The task is to find the pressure at which the volume per atom of K2Te (antifluorite) reaches 36.6 Å³, within 0.4 Å³. Each run is a PET-OMAD-S calculation in UPET 0.3.1. Calculations can be performed at 0, 1, 2, 3 and 4 GPa only.

The first run, at 0 GPa, gives 44.2 Å³. It is known that pressure lowers the volume per atom. As the value so far is too high, 1 GPa is the appropriate next setting. It yields 41.4 Å³. The last two runs define a straight line that meets the target at about 2.7 GPa. The nearest possible setting, 3 GPa, yields 37.8 Å³. The linear estimate from the last two runs is about 3.7 GPa. The run at 4 GPa, the closest available setting, gives 36.5 Å³. This value is close enough to the target, and the search stops here.